The question was which of 11 crystals that contain lead had a minimum direct gap of 0.82 eV, within 0.09 eV. We calculated the minimum direct gap one candidate at a time, with WC in FLEUR. A prior relaxation with PBEsol supplied the crystal structures.

The mean atomic mass was already known for every candidate. It is listed below.

| candidate | structure | mean atomic mass (u) |
|---|---|---|
| PbSe | rock salt | 143.1 |
| Zr2SnPbO6 | P4/mmm | 60.4 |
| MgPbSe2 | R-3m | 97.4 |
| Pb3SeS2 | P-3m1 | 127.4 |
| CaMoPb2O6 | Fm-3m | 64.6 |
| TiSnPb2O6 | I4/m | 67.7 |
| BaPb3Se2S2 | R-3m | 122.6 |
| CaPbSe2 | R-3m | 101.3 |
| BaHf2PbO6 | P4/mmm | 79.8 |
| Pb5Se3S2 | C2/m | 133.7 |
| SrPbSe2 | R-3m | 113.2 |

Among crystals that contain lead, a higher mean atomic mass had mostly gone with a smaller minimum direct gap in earlier results. We used this to choose.

First came Zr2SnPbO6. Its minimum direct gap was 1.98 eV. Above the target. A crystal with a higher mean atomic mass was needed. We took MgPbSe2 (97.4 u), which gave 0.82 eV. That was within the tolerance, so this crystal was the one sought. No more crystals were tried.